Selecting one of the crystals of four elements by its band gap

To find which of 12 crystals of four elements has a band gap of 4.21 eV within 0.20 eV, candidates are calculated one at a time with r2SCAN in VASP. Before these calculations, the structures were relaxed with a different method, PBE.

The table below gives the mean atomic mass of every candidate, which is known in advance.

```
candidate           mean atomic mass (u)
ZrHfTi2Si8 (Cm)                     49.2
Ti4Cr2AlSn (R-3m)                   55.1
HfTiNbN3 (P3m1)                     60.2
Ca4Se3SO12 (Pm)                     31.1
ScAlInN3 (C2/m)                     38.1
La2AlBiO6 (R-3)                     61.0
YScTa2O8 (C2)                       52.0
LaLuSc2O6 (I-42m)                   50.0
SrCaSn2O6 (P4/mmm)                  46.1
ZnIn4CdO8 (F-43m)                   54.6
Ni2PdPtSi4 (Pm)                     66.4
Sc2Zr2GaIn (P-6m2)                  76.2
```

Among crystals of four elements, a higher mean atomic mass has mostly gone with a smaller band gap in earlier results, and the search uses this as a guide. Starting with SrCaSn2O6, the band gap comes out at 1.92 eV. Since the value is too low, the search turns to a lower mean atomic mass, choosing Ca4Se3SO12 (31.1 u). It gives 4.28 eV. That matches the target of 4.21 eV, and the search stops with this crystal.